Matching the mean nearest-neighbour distance of GaInAs2 (P-4m2) to a goal through the biaxial strain in the (001) plane

At what biaxial strain in the (001) plane does the mean nearest-neighbour distance of GaInAs2 (P-4m2) come to 2.564 Å, within 0.001 Å? Calculations with PBE in GPAW answer this. The available settings are limited to -1.5, -0.75, 0, +0.75 and +1.5 %.

The first run, at 0 %, gives 2.556 Å.
Our current value is too low, and stretching a crystal usually moves its atoms apart. The search therefore moves to +0.75 %, which gives 2.564 Å.
This is close enough to the target, and no further runs are needed.